Finding the biaxial strain in the (010) plane that gives MnB (Cmcm) a chosen strain normal to the plane

This section determines the biaxial strain in the (010) plane that brings the strain normal to the plane of MnB (Cmcm) to -0.8 % within 0.1 %. The calculations use PET-OMat-S in UPET 0.3.1. The setting must come from the list -1.6, -0.8, +0.8 and +1.6 %, as these are the only values at which a run is possible.

We start the search at -1.6 %, which gives 0.9 %. So far the value is too high. Given that a crystal that is stretched in a plane usually gets thinner across it, the search turns to -0.8 %, where the calculation yields 0.4 %.

A straight line through the two latest runs meets the target near +1.12 %. The closest setting on offer is +0.8 %. It returns -0.4 %. From a linear estimate through the last two points, the target lies at about +1.60 %. At +1.6 %, the closest available setting, the calculation gives -0.8 %. This lies within the tolerance, and the search ends after four runs.